Using CP2K with LDA, a series of runs is made to locate the strain along [111] under uniaxial stress at which the density of TiNiGe (half-Heusler) matches 7.018 g/cm³ to within 0.004 g/cm³. Calculations can be run only at the following settings: 0, +0.8, +1.6 and +2.4 %.

Starting at 0 % yields 7.047 g/cm³.

The value so far is too high. Since stretching a crystal usually lowers its density, the next setting lies on the side this indicates, and +0.8 % gives 7.019 g/cm³.

The result is within tolerance, which concludes the search.